For ZrMo3S8 (Imm2), I need the biaxial strain in the (010) plane that brings the density to 4.68 g/cm³, within 0.01 g/cm³. The runs use r2SCAN+D3(BJ) in VASP. Runs are possible at -2, -1, 0, +1 and +2 % only.

At −1 % the result is 4.76 g/cm³. The value so far is too high. Since stretching a crystal usually lowers its density, I moved to 0 %, which gave 4.68 g/cm³. That is within the tolerance, so I stop here.